A target longitudinal speed of sound among crystals of space group R-3m

The question is which of 14 crystals of space group R-3m has a longitudinal speed of sound of 2.14 km/s, within 0.20 km/s. The longitudinal speed of sound is calculated with PET-OMat-S in UPET, one candidate at a time. The table below gives the known mean atomic mass of every candidate.

```
candidate   mean atomic mass (u)
Sc5Al2N7                   26.91
Ir4SiGe                   144.93
ZrHf5N8                    78.27
Co2Ni3Si10                 38.32
Zr3TaC4                    62.83
CoNiPt2                   126.95
SnPbSe2                   120.96
Zr2VMn4W                   79.62
TlPb                      205.79
Li5Zr2                     31.02
Hf3Sn3N8                   71.69
Co3GeSnS2                  61.75
CoPt3Si8                   72.40
Cu2SbBr                    82.19
```

For crystals of space group R-3m, earlier data link mean atomic mass and longitudinal speed of sound in opposite directions. A higher mean atomic mass mostly comes with a lower longitudinal speed of sound. The search follows this link. Candidate one is ZrHf5N8. Its calculated longitudinal speed of sound is 5.66 km/s. The value is too high. The next crystal, Ir4SiGe, has a higher mean atomic mass of 144.93 u. The result is 4.26 km/s. This lies above the target. Next is TlPb, whose mean atomic mass is higher, at 205.79 u. Its result is 2.17 km/s. This crystal is the one that was searched for.